This search looks for the share of Ag replaced by Pt that brings the shear modulus of TaAg4 (I4/m) to 71 GPa, to within 3 GPa, using r2SCAN in the unnamed plane-wave code. Because runs can only be performed at 0, 25, 50, 75 and 100 %, the question comes down to choosing among these settings.

To begin with, a run at 25 % gives 55 GPa. That is too low, but a single run does not reveal which way to go, so a second run follows at 75 %. It gives 85 GPa.

On a linear estimate, the target lies at about 52 %. The nearest setting that can be used is 50 %, and it gives 73 GPa. That falls inside the tolerance, which brings the search to a close.